## Selecting one of the crystals that contain gallium by its band gap

I want to find which of the 12 crystals that contain gallium reaches a band gap of 4.898 eV, within 0.200 eV. To answer this I calculate one candidate at a time with mBJ in VASP. I did not relax the structures in this step. They had been relaxed with PBEsol beforehand.

Known values of the mean atomic mass for all candidates:

```
candidate           mean atomic mass (u)
Sc2GaInO6 (P-6m2)                   37.0
ScGaN2 (Fd-3m)                      35.7
Al2Ga2Bi2O9 (Pbam)                  50.4
GaPN2O (Cm)                         28.9
GaInSb2 (R3m)                      107.0
GaInCu2Te4 (I-4)                   102.8
ScAl4Ga2InO12 (Pm)                  30.0
LiGaSe2 (I-42d)                     58.7
AlGaO3 (R3c)                        28.9
Ga2CdO4 (Cc)                        45.1
GaCuO2 (P6_3/mmc)                   41.3
Ga5InN6 (Cm)                        45.6
```

Earlier results for crystals that contain gallium show that those with a higher mean atomic mass mostly have a smaller band gap. This relation guides the choice among the candidates. For ScGaN2, the first candidate, I get 2.361 eV. Below the target, so next comes AlGaO3, whose mean atomic mass is lower at 28.9 u. It gives 5.883 eV. A straight line through the last two results puts the target at a mean atomic mass of about 30.8 u. Of the remaining candidates, ScAl4Ga2InO12 comes nearest (30.0 u), and it gives 4.853 eV. This crystal meets the criterion, so I stopped after three runs.